## Ta2O5 (C2/c): tuning the density through the biaxial strain in the (001) plane

The question is this. At which biaxial strain in the (001) plane does the density of Ta2O5 (C2/c) reach 8.876 g/cm³, within 0.008 g/cm³? Calculations with PET-OMAD-S in UPET 0.3.1 will answer it. Only the settings -1.5, -1, -0.5 and 0 % can be computed. Values between them are not available.

A first calculation at 0 % yields 8.763 g/cm³.

The current value is too low. We recall that stretching a crystal usually lowers its density. This points to -1 % as the next setting, and the calculation gives 8.873 g/cm³.

The result is close enough to 8.876 g/cm³. The search is complete after two runs.